### Solution: choosing the strain along [001] under uniaxial stress that gives LiMgAs (half-Heusler) its wanted volume per atom

Problem: at which strain along [001] under uniaxial stress does the volume per atom of LiMgAs (half-Heusler) reach 19.987 Å³, within 0.010 Å³? Calculations with PBE in VASP answer this. Results can be obtained for -0.75, 0, +0.75 and +1.5 %, and for no other settings.

The first run, at 0 %, gives 19.897 Å³. The value so far is too low. Since stretching a crystal usually gives it more volume, the next setting is +1.5 %, which gives 20.078 Å³. A straight line through the last two runs reaches the target at about +0.75 %. The nearest available setting is +0.75 %, which gives 19.987 Å³. This is within the tolerance, so the search ends here.